The volume per atom of HgPbSe2 (P-6m2) depends on the pressure. Target: 34.961 Å³, tolerance 0.200 Å³. Each run is an optB88-vdW calculation in CP2K. Results can be obtained only for 0, 0.5, 1 and 2 GPa.

We begin at 0.5 GPa and get 34.581 Å³. Current result: too low. From physics, pressure lowers the volume per atom. So the search moves to 0 GPa. Result: 35.394 Å³. The search ends without a match. 0 GPa and 0.5 GPa are neighbours, and their results bracket 34.961 Å³. Both miss the tolerance. The closest is 0.5 GPa at 34.581 Å³. Linear interpolation puts the target near 0.27 GPa.